It is to be determined at which share of Ge replaced by Si the density of Ge3SnO8 (C2/m) is 6.0 g/cm³, with a tolerance of 0.1 g/cm³. Rigid-ion Morse calculations in LAMMPS are used for this. Calculations can be carried out only at the following settings: 0, 33.3, 66.7 and 100 %.

A first run was made at 0 %, giving 6.4 g/cm³. As the value from the first run, made at the edge of the available settings, was too high, only settings on one side are left to be considered. The run with 33.3 % gives 6.0 g/cm³. The value is accepted, since it falls within the tolerance of the target. The search ends after two runs.